We look for a crystal with a volume per atom of 22.19 Å³, give or take 0.07 Å³, among 12 crystals that contain aluminium. The calculations use GFN1-xTB in tblite and are done for one candidate at a time.

The mean atomic mass is already known for every candidate, as listed below.

| candidate | mean atomic mass (u) |
|---|---|
| AlGa2As2P (Cm) | 58 |
| Al6As4PN (Pmm2) | 42 |
| AlGa3SbAs3 (P3m1) | 73 |
| AlGaAsP (Pmc2_1) | 51 |
| Al2GaInP4 (Pmm2) | 45 |
| Al4SbAsP2 (I-4) | 46 |
| Al5GaP6 (Pmm2) | 33 |
| Al2Ga3InAs5P (Cm) | 65 |
| Al3Ga4As7 (R3m) | 63 |
| Al4SbAs2P (Amm2) | 51 |
| AlGa2As3 (I-4m2) | 65 |
| GaAl3As4 (Cc) | 56 |

For crystals that contain aluminium, earlier results suggest that the volume per atom tends to be larger when the mean atomic mass is higher. We let this guide the search.

For the first candidate, Al4SbAsP2, we obtain a volume per atom of 22.11 Å³. The result is below the target. The next candidate should have a higher mean atomic mass, so we take AlGaAsP (51 u) and obtain 22.18 Å³. That matches the target of 22.19 Å³, and the search is complete.